Selecting by effective electron mass among crystals of space group R-3m

I sought, among 9 crystals of space group R-3m, a crystal with an effective electron mass of 0.425 mₑ within 0.010 mₑ. The effective electron mass was computed with WC in FLEUR MaX-R8.1, one candidate at a time. The geometries come from an earlier relaxation with PBEsol.

The table below gives the band gap for each candidate, as obtained in earlier calculations.

| candidate | band gap (eV) |
|---|---|
| KLaSe2 | 2.18 |
| MgZnSe2 | 0.31 |
| Ca2AsBr | 1.31 |
| RbLaSe2 | 2.18 |
| KYS2 | 2.18 |
| NaLaSe2 | 2.06 |
| YAlN2 | 0.60 |
| K4BrCl3 | 4.62 |
| RbKSn2O3 | 0.93 |

To choose among the candidates, I rely on a trend seen in earlier results for crystals of space group R-3m: where the band gap is larger, the effective electron mass is mostly larger as well. For KYS2, the first candidate, I obtain 0.548 mₑ. As the value is too high, I went on to Ca2AsBr, whose band gap of 1.31 eV is smaller. The calculation gives 0.430 mₑ. With this, I have found the crystal sought. The search took two runs.